Using Stillinger-Weber in LAMMPS, I searched for the share of W replaced by Mo at which the calculated mean nearest-neighbour distance of W2TeSe3 (single layer) equals 2.556 Å to within 0.001 Å. Calculations can be carried out only at the following settings: 0, 25, 50, 75 and 100 %.

I started the search at 25 %, which gave 2.546 Å. With the result below the target and no direction yet known, I tried 75 % next, which gave 2.555 Å. This lies within the tolerance around the target of 2.556 Å, so I ended the search after two runs.